**Finding a crystal with a set bulk modulus among crystals of four elements**

This search covers 12 crystals of four elements. It looks for a bulk modulus of 205.6 GPa, within 8.0 GPa. Each run is a PET-OMat-S calculation in UPET 0.3.1 for a single candidate.

Earlier calculations give the volume per atom for every candidate. The table lists them.

```
candidate           volume per atom (Å³)
Ga6As3PN2 (P31m)                   18.74
CoPd3Si2Ge2 (P4mm)                 14.47
Al2Ga2P3Cl3 (C2)                   20.76
AlGa2As2P (I-4m2)                  22.70
Mg3HgTe3S (Pmm2)                   32.20
LaGdB8C4 (I4/mmm)                   9.32
AlWCN (P3m1)                       11.94
Mg3TeSeS (Imm2)                    27.86
TiAlCoRh (P4mm)                    13.46
KSnAsCl2 (P-6m2)                   33.65
Ta2NbCN2 (Amm2)                    11.77
ZrTiNbN3 (I4mm)                    11.06
```

For crystals of four elements, earlier results link the volume per atom to the bulk modulus. A larger volume per atom mostly means a lower bulk modulus. Candidates are chosen accordingly. The first calculation is for KSnAsCl2. The result is 17.4 GPa. The value lies below the target. So the next candidate should have a smaller volume per atom. CoPd3Si2Ge2 is chosen, at 14.47 Å³. Its result is 146.0 GPa. Since the value is too low, LaGdB8C4 follows. Its volume per atom of 9.32 Å³ is smaller. The calculation gives 210.4 GPa. Its value meets the target of 205.6 GPa within the tolerance. The search stops with this crystal.